# Matching a target change in volume per atom within gold-doped crystals

To find which of 10 gold-doped crystals has a change in volume per atom of -1.308 % within 0.100 %, candidates are calculated one at a time with PET-OMat-S in UPET 0.3.1. The following values of distance to the site's neighbours come from earlier calculations on the candidates.

| candidate | crystal structure | defect | mean distance to neighbours (Å) |
|---|---|---|---|
| LiPd2Ge | Heusler | Au-doped, cell of 32 atoms | 2.6714 |
| RuB2 | Pmmn | Au-doped, cell of 24 atoms | 2.3055 |
| Nb3Ir | Pm-3n | Au-doped, cell of 32 atoms | 2.9348 |
| SrCd2AsP | P4mm | Au-doped, cell of 30 atoms | 3.1189 |
| InPd3 | I4/mmm | Au-doped, cell of 32 atoms | 2.8818 |
| HgCdTe2 | R3m | Au-doped, cell of 28 atoms | 2.7528 |
| Sb | R-3m | Au-doped, cell of 32 atoms | 3.0074 |
| MoN | P6_3/mmc | Au-doped, cell of 32 atoms | 2.3611 |
| PtN2 | Pa-3 | Au-doped, cell of 24 atoms | 2.1712 |
| BaPtSi3 | I4mm | Au-doped, cell of 25 atoms | 2.5919 |

Earlier results for gold-doped crystals show that those with a larger distance to the site's neighbours mostly have a smaller change in volume per atom. This guides the choice of the next candidate.

The search starts with Au-doped PtN2, whose change in volume per atom comes out as 1.697 %.

The result is above the target. The next candidate, Au-doped HgCdTe2, has a larger distance to the site's neighbours of 2.7528 Å and gives -1.311 %.

This crystal is the one that was looked for, so the search ends after two runs.